**Tuning the mean nearest-neighbour distance of GaGe2SbTe5 (P3m1) by biaxial strain in the (0001) plane**

Using SIESTA and LDA, a series of runs was performed on GaGe2SbTe5 (P3m1) to locate the biaxial strain in the (0001) plane at which its mean nearest-neighbour distance equals 2.9155 Å within 0.0010 Å. The setting may take the values -0.75, 0, +0.75 and +1.5 % and no others.

A first calculation at +0.75 % gives a value of 2.9096 Å. The result up to this point is too low. Given that stretching a crystal usually moves its atoms apart, the setting +1.5 % is taken next, and it gives 2.9162 Å. The result is within the tolerance, so no further runs are needed. The search required two runs in total.